Using UPET with PET-OMat-S, we change the biaxial strain in its plane for CuTe (single layer) until its film height lies within 0.007 Å of 3.713 Å. You can run the calculation at 0, +1.5, +3 and +4.5 %, but at no other setting.

The run at 0 % comes first and returns 3.866 Å. The first run used an end setting of the range and its result was too high, so only settings on one side remain. The next is +1.5 %, which gives 3.815 Å. A straight line through the last two runs reaches the target near +4.5 %. The nearest available setting is +4.5 %, which gives 3.716 Å. That meets the target 3.713 Å within the tolerance. Search complete after three runs.